Objective: find the strain along [100] under uniaxial stress at which the density of TaW2Mo3 (Pm) reaches 14.69 g/cm³, within 0.01 g/cm³. Method: PBEsol calculations in VASP. The set of permitted settings is -1.5, -0.75, 0, +0.75 and +1.5 %. Runs outside this set are not possible.

The first run, at +1.5 %, gives 14.57 g/cm³. Value so far: too low. Known behaviour: stretching a crystal usually lowers its density. Next setting: +0.75 %, result 14.61 g/cm³. From a straight line through the two latest results, the target falls at roughly −0.75 %. The closest available setting is −0.75 %. It yields 14.69 g/cm³. The target of 14.69 g/cm³ is met within tolerance, and the search stops here.

All runs described above are listed below in the order in which they were made.

\begin{tabular}{lr}
\hline
strain (\%) & density (g/cm³) \\
\hline
1.5 & 14.57 \\
0.75 & 14.61 \\
-0.75 & 14.69 \\
\hline
\end{tabular}